This search aims to find which of 10 crystals that contain hafnium reaches a mean nearest-neighbour distance of 2.7102 Å, to within 0.0300 Å. The calculations use PBE in SIESTA, one crystal after another.

The table below lists the mean atomic mass of each candidate, which is already known.

```
candidate  structure  mean atomic mass (u)
ZrHfN2          Pmma                 74.43
Hf3SiO8         C2/m                 57.63
HfCo2Si2      I4/mmm                 70.51
HfTaRe          Imma                181.88
HfAlC2         P-6m2                 57.37
Zr5HfN8          I-4                 53.33
Zr3HfS8         Pmm2                 59.05
Zr2HfN3        P-3m1                 67.16
Hf3TiC4       P4/mmm                 78.92
Zr3HfO8         Cmmm                 48.35
```

Among crystals that contain hafnium, the mean atomic mass and the mean nearest-neighbour distance tend to rise together in earlier results, so a higher mean atomic mass points to a larger mean nearest-neighbour distance. This helps decide where to look. The search starts with HfAlC2, which gives 2.1592 Å. Being too low, the result points towards a higher mean atomic mass, so Hf3TiC4 is tried next. Its mean atomic mass is 78.92 u, and it yields 2.2477 Å. The result falls short, which calls for a crystal with a higher mean atomic mass. The choice falls on HfTaRe, at 181.88 u, and the calculation gives 2.8329 Å. The search closes here with nothing found. The results so far, read together with the rule that guided each choice, place the wanted mean atomic mass between 78.92 u and 181.88 u. No candidate left to try lies in that range, and the closest any result came was HfTaRe's 2.8329 Å.